The question addressed was which of 9 crystals that contain aluminium would have a transverse speed of sound of 1.8 km/s with a tolerance of 0.1 km/s. Calculations with PET-MAD-S 1.6 in UPET were performed on one candidate at a time. The table below gives the known mean atomic mass of each candidate.

\begin{tabular}{lr}
\hline
candidate & mean atomic mass (u) \\
\hline
AlInBP3 (Cm) & 41 \\
Li2AlPd (F-43m) & 37 \\
AlGa2In3N6 (Cm) & 50 \\
Al3AsP2 (Imm2) & 36 \\
Sc3Al2N5 (C2/m) & 26 \\
Ta3Al2C5 (C2/m) & 66 \\
Al2CuAgTe4 (Ama2) & 92 \\
Y2AlIn5 (I4/mmm) & 97 \\
Al2Te3 (R-3c) & 87 \\
\hline
\end{tabular}

Earlier results for crystals that contain aluminium showed that those with a higher mean atomic mass mostly had a lower transverse speed of sound, and this guided the choice of candidates. Al2Te3 was calculated first, and its transverse speed of sound was found to be 2.0 km/s. Being too high, the result led to the choice of Al2CuAgTe4, a crystal with a higher mean atomic mass of 92 u, which yielded 1.8 km/s. This result identified the crystal that had been sought, after two runs.